The volume per atom of Ba4ZrHf3S12 (P-1) is to be brought to 23.59 Å³, within 0.02 Å³. The required strain along [001] under uniaxial stress is found by runs with PBEsol, done in VASP. Runs are possible only at -3, -2, -1 and 0 %.

At 0 %, a first value of 23.92 Å³ is obtained. The present value is too high. The side to search is set by a known relation: stretching a crystal usually gives it more volume. Accordingly -1 % is used. It yields 23.82 Å³. The target is placed at about -3.3 % by a straight line through the last two runs. The run at -3 %, the nearest setting, gives 23.58 Å³. The target of 23.59 Å³ is therefore reached within the tolerance. The search stops here.